To find the strain along [110] under uniaxial stress that gives BN (zinc blende) a volume per atom of 5.808 Å³ (within 0.007 Å³), we ran a series of r2SCAN calculations in VASP 6.6.1. Only the settings -3, -2, -1 and 0 % can be used here, so any value in between has to be judged from these runs.

At -3 %, the result is 5.756 Å³. The current value is too low, and stretching a crystal usually gives it more volume. This points to -1 % as the next setting. The run gives 5.850 Å³. From a linear estimate through the last two points, the target should be reached at roughly -1.9 %. Running at the nearest setting, -2 %, gives 5.803 Å³. This is acceptably close to the target of 5.808 Å³, so the search is complete.